The task is to find, among 9 films with (101) faces that contain selenium, one with an ionisation energy of 4.818 eV ± 0.080 eV. Candidates are calculated one after another with PBEsol in VASP 6.6.1. The following values of mean nearest-neighbour distance come from earlier calculations on the candidates.

| candidate | crystal structure | film | mean nearest-neighbour distance (Å) |
|---|---|---|---|
| InTlSe2(101) | I4/mcm | 10.4 Å | 2.70 |
| Bi2SeO2(101) | I4/mmm | 3.7 Å | 2.28 |
| Hf3Se2O4(101) | – | 9 Å, Se at the surface | 2.27 |
| Pt3SeS2(101) | – | 9 Å, Se at the surface | 2.28 |
| Ti2SeO3(101) | – | 10 Å, Se at the surface | 1.93 |
| Sc2BiSeBrO3(101) | – | 7 Å, Se at the surface | 2.13 |
| LaBiSe2O(101) | P4/nmm | 7.9 Å | 2.52 |
| Na4SeS(101) | P4/mmm | 11.5 Å | 2.83 |
| ZnIn2Se4(101) | I-42m | 15.3 Å | 2.48 |

In earlier results for films with (101) faces that contain selenium, those with a larger mean nearest-neighbour distance mostly had a lower ionisation energy. This trend is used to decide which candidate to try next.

The first run is for Hf3Se2O4(101) and gives 5.827 eV. The result lies above the target, which points to a larger mean nearest-neighbour distance. The next candidate is InTlSe2(101), with 2.70 Å, and it gives 4.809 eV. With this the search is complete. This crystal meets the target of 4.818 eV within the tolerance.